At which biaxial strain in the (0001) plane does the density of Zr5C2N3 (R-3m) reach 6.869 g/cm³, within 0.020 g/cm³? PBEsol calculations in VASP answer this. Calculations are available only at the following settings: -2.4, -1.2, 0, +1.2 and +2.4 %.

At -2.4 %, the first run yields 7.339 g/cm³.

The result is too high, and because stretching a crystal usually lowers its density, the next setting is 0 %. It yields 7.105 g/cm³.

Drawing a straight line through the last two results puts the target near +2.4 %. At +2.4 %, the nearest setting, the value is 6.879 g/cm³.

The result meets the target of 6.869 g/cm³ within the tolerance, so no further run is needed. The search took three runs.